Calculations with CHGNet 0.3.0, run in the chgnet package, are used to find the biaxial strain in the (110) plane that brings the mean nearest-neighbour distance of BaS (rock salt) to 3.1660 Å, allowing 0.0040 Å either way. Only certain settings are open to the calculations here, namely -2.4, -1.6, -0.8 and 0 %.

The first run, at -2.4 %, gives 3.1404 Å. At this point the value is too low. It is well established that stretching a crystal usually moves its atoms apart, so -0.8 % is the sensible next step. It gives 3.1919 Å.

If the last two results are joined by a straight line, the target lies at about -1.60 %. The nearest setting available, -1.6 %, gives 3.1661 Å. Close enough to the target of 3.1660 Å, that result ends the search.